### Finding the biaxial strain in the (010) plane that gives Cs2S3 (Cmc2_1) a chosen minimum direct gap

At what biaxial strain in the (010) plane is the minimum direct gap of Cs2S3 (Cmc2_1) equal to 1.29 eV, within 0.01 eV? LDA calculations in ABINIT give the answer. All geometries come from an earlier relaxation with PBEsol. Calculations can be done at -2, -1, 0, +1 and +2 % and at no other setting.

The search starts at 0 %, with a result of 1.27 eV.

That is too low, and one run does not show which way to go. A second run at −1 % gives 1.29 eV. The target is met at −1 %, with 1.29 eV.